### Finding a target band gap among crystals of three elements

Using G0W0@PBE in VASP, we calculate the band gap of 8 crystals of three elements one by one until one reaches 5.56 eV, within 0.20 eV. Before these calculations, the structures had been relaxed with another method, PBEsol. For all candidates the mean atomic mass is known beforehand. The table below gives it.

| candidate | structure | mean atomic mass (u) |
|---|---|---|
| SrHfS3 | cubic perovskite | 72 |
| Al2InP3 | P3m1 | 44 |
| BeTeO4 | I-4 | 33 |
| AlSbP2 | Cm | 53 |
| Ba2TeS | P4/mmm | 109 |
| HfTiO4 | P4/nbm | 48 |
| TiSiO4 | F-43m | 23 |
| BaTiSe3 | P3m1 | 84 |

Earlier data on crystals of three elements show a tendency that helps here. Those with a higher mean atomic mass mostly have a smaller band gap, and the next candidate is chosen accordingly. We begin with SrHfS3. Its band gap comes out as 1.09 eV. Since the result lies below the target, we turn to a crystal with a lower mean atomic mass. This is TiSiO4, at 23 u, and it gives 7.10 eV. Joining the last two results by a straight line, the target falls at a mean atomic mass of roughly 36 u. Among those left, BeTeO4 with 33 u is nearest, and its result is 5.33 eV. The search stops here without a result. Applied to the results so far, the rule used in this search narrows the mean atomic mass of the wanted crystal to the interval from 23 u to 33 u. No untried candidate lies in that interval. The closest computed value is 5.33 eV, which is that of BeTeO4.